The task is to find, among 10 crystals that contain manganese, a crystal whose mean nearest-neighbour distance is 2.6288 Å to within 0.0300 Å. The mean nearest-neighbour distance is computed with PBE in VASP, one crystal after another. As a guide we use the mean atomic mass, known for all candidates and listed below.

| candidate | structure | mean atomic mass (u) |
|---|---|---|
| MnFe2Ni9 | P-3m1 | 57.9 |
| MnCu5 | P2/m | 62.1 |
| MnAlPt2 | Heusler | 118.0 |
| MnAl9CdMo | P-6m2 | 42.2 |
| Mn2HgGe | Pmmm | 95.8 |
| Mn2BrN | R-3m | 50.9 |
| Mn6SiGeC2 | P4/mmm | 45.4 |
| MnAlRu6 | P4/mmm | 86.0 |
| Mn3Fe9Co4 | Pmmm | 56.4 |
| Li2MnZnO4 | P-6m2 | 24.8 |

Previous results for crystals that contain manganese indicate that the mean nearest-neighbour distance is mostly larger when the mean atomic mass is higher. That helps us choose among the candidates. The first candidate is Mn2BrN, and its mean nearest-neighbour distance comes out as 2.2535 Å. With the value too low, the next choice is MnAlRu6, which has a higher mean atomic mass of 86.0 u and gives 2.6466 Å. So this is the crystal we were looking for.